Among 11 crystals that contain iridium, we seek a net spin moment per atom of 0.19 μB, within 0.04 μB. Each trial is one r2SCAN calculation in VASP 6.6.1. Before these calculations, the crystal structures were relaxed with PBEsol.

Below, density of states near the Fermi level for each candidate, taken from earlier calculations.

```
candidate	structure	DOS within 0.2 eV of the Fermi level (states/eV per atom)
Co4Ir2WMo	Amm2	0.5
Co2NiIr	P2_1/m	0.9
Co3IrSi4	Pm	0.3
CoIr3	Pmmm	0.9
CdCoIrSi	P4mm	0.3
MnIr3	P6_3/mmc	1.0
NiCuIr	P3m1	0.8
Li3IrN	Pm-3m	0.4
Co4PdPt2Ir	P2/m	0.8
SrCaHfIrO6	I-4	0.3
Co3IrRu	I4mm	1.0
```

For crystals that contain iridium, earlier results show that those with a higher density of states near the Fermi level mostly have a larger net spin moment per atom, so the choice follows density of states near the Fermi level. We start with Co2NiIr: 1.24 μB. Since the value is too high, Co3IrSi4 follows, its density of states near the Fermi level being lower at 0.3 states/eV per atom. It yields 0.16 μB. The search ends here: this crystal is the one sought, after two runs.